We look for the biaxial strain in the (001) plane at which LuNi4Sn (F-43m) has a volume per atom of 13.646 Å³ (to within 0.010 Å³), using PBEsol in VASP. Runs can be performed at -1, -0.5, 0, +0.5 and +1 %, but not at any intermediate setting.

We start at +1 %, which gives 13.756 Å³. Given that stretching a crystal usually gives it more volume, we step from a result that is too high to +0.5 %. There we find 13.698 Å³. Fitting a straight line to the last two runs gives about +0.05 %. Running at 0 %, the nearest setting, yields 13.643 Å³. This matches the target of 13.646 Å³ within the tolerance, so the search ends.

Below is a summary of every run so far, listed in the order they were done.

```
strain (%)  volume per atom (Å³)
1                         13.756
0.5                       13.698
0                         13.643
```